**Selection by static permittivity among crystals of space group P6_3mc**

The aim is to find which of 12 crystals of space group P6_3mc has a static permittivity of 4.25, within 0.50. The static permittivity is calculated for one candidate at a time with r2SCAN in the unnamed code.

The band gap of each candidate, known from earlier calculations, is listed in the following table.

```
candidate  band gap (eV)
H4NF                6.56
CdS                 1.56
ZnTe                1.79
CaGaAsO             2.09
MgS                 4.14
ZnS                 2.72
YAlCO               1.67
YInCO               1.44
YGaCO               1.95
NaSnP               0.88
CaAlAsO             2.54
Al2InN3             1.72
```

For crystals of space group P6_3mc, a larger band gap has in earlier results usually been accompanied by a lower static permittivity. The next candidate was selected accordingly.

1. NaSnP is calculated first and gives 13.58.
2. To lower the result, a candidate with a larger band gap is selected: MgS (4.14 eV), giving 6.26.
3. The value exceeds the target. The next candidate therefore has a larger band gap: H4NF, at 6.56 eV, which gives 4.07.

The calculation for H4NF gives 4.07, within the tolerance of the target. In total, three runs were made.